TiH2 (fluorite): density of states near the Fermi level as controlled by biaxial strain in the (110) plane

The question addressed here is what biaxial strain in the (110) plane gives TiH2 (fluorite) a density of states near the Fermi level of 0.537 states/eV per atom, to within 0.006 states/eV per atom. Each step is a calculation with PBEsol, carried out in CP2K. The available settings are limited to -2.25, -1.5, -0.75 and 0 %.

The first run, at 0 %, gives 0.563 states/eV per atom.

The first run used a setting at one end of the available range, and its value was too high. Only settings on one side therefore remain, and the next is -0.75 %, which gives 0.540 states/eV per atom. That lies close enough to 0.537 states/eV per atom, and the search stops after two runs.